# Crystals of space group Amm2: selection by Debye temperature

Calculations with PET-OMat-S in UPET 0.3.1, made for one candidate at a time, are used to identify which of 12 crystals of space group Amm2 has a Debye temperature of 391.4 K, within 20.0 K.

Earlier calculations give the volume per atom of each candidate, as listed below.

| candidate | volume per atom (Å³) |
|---|---|
| Ti3CoPd2Ge3 | 15.2 |
| TiTaCo12W2 | 11.6 |
| NbWMoC3 | 10.9 |
| ZrNbAg2 | 18.8 |
| Cd3CoSe3S | 26.6 |
| CrCoB2 | 8.2 |
| VWSi2Ge2 | 14.2 |
| Al2Ga2AsP3 | 21.5 |
| MgCo3O4 | 12.9 |
| Co4Ir2WMo | 12.8 |
| PdPtSi | 14.6 |
| Ti2TaNi3Ge3 | 14.1 |

For crystals of space group Amm2, earlier results indicate that the Debye temperature is mostly lower where the volume per atom is larger. This trend guides the choice. First in line is TiTaCo12W2. Its calculated Debye temperature is 482.7 K. The value is above the target. Moving to a larger volume per atom, the search turns to VWSi2Ge2 (14.2 Å³), which gives 519.6 K. Against expectation from the volume per atom, the value for VWSi2Ge2 lies further from the target. Other factors evidently play a part, and the search continues. Since the result exceeds the target, the next candidate is ZrNbAg2, with a larger volume per atom of 18.8 Å³. Its result is 253.8 K. A straight line through the last two results places the target at a volume per atom of about 16.4 Å³. Of the remaining candidates, Ti3CoPd2Ge3 comes closest (15.2 Å³), and it gives 384.4 K. The result matches the target of 391.4 K within the tolerance, so this is the crystal that was looked for.